To find the biaxial strain in the (100) plane for which the mean nearest-neighbour distance of ZrSnSe4 (P2/m) is 2.720 Å (within 0.002 Å), I ran a series of PBE+D3(BJ) calculations in VASP. Only -3, -1.5, 0, +1.5 and +3 % can be used as settings.

I started at 0 %, which gives 2.698 Å. I found the value to be too low. As stretching a crystal usually moves its atoms apart, the next setting to try was +3 %, and it gave 2.721 Å. The value is within the tolerance, so the search was complete after two runs.